# The elastic constant C11 of crystals of space group P-6m2 that contain arsenic: a search for a target value

We seek, among 10 crystals of space group P-6m2 that contain arsenic, a crystal with an elastic constant C11 of 58.66 GPa. A deviation of 5.00 GPa is accepted. Each candidate is calculated separately with PET-OMAD-S, using UPET. The table below gives the formation energy of each candidate, taken from earlier calculations.

| candidate | formation energy (eV/atom) |
|---|---|
| MgCdAsCl | -0.665 |
| RbSr2AsI2 | -1.440 |
| Pd2BiAs | -0.261 |
| BaNaAs | -0.718 |
| TaWMoAs3 | -0.257 |
| Zn3InAs2P | -0.049 |
| CsSr2AsI2 | -1.450 |
| KSr2AsI2 | -1.443 |
| Al4AsPS3 | -0.492 |
| LaSb2As3 | -0.344 |

Earlier results for crystals of space group P-6m2 that contain arsenic show a pattern. Those with a higher formation energy mostly have a higher elastic constant C11. This guides the choice of candidates.

1. We begin with RbSr2AsI2. The result is 34.58 GPa.
2. The result lies below the target. We therefore turn to a crystal with a higher formation energy: MgCdAsCl, at -0.665 eV/atom. Its value is 71.16 GPa.
3. This is too high. The next candidate should have a lower formation energy. We take BaNaAs, with a formation energy of -0.718 eV/atom. It gives 58.86 GPa.

The search is complete after three runs. This is the crystal sought.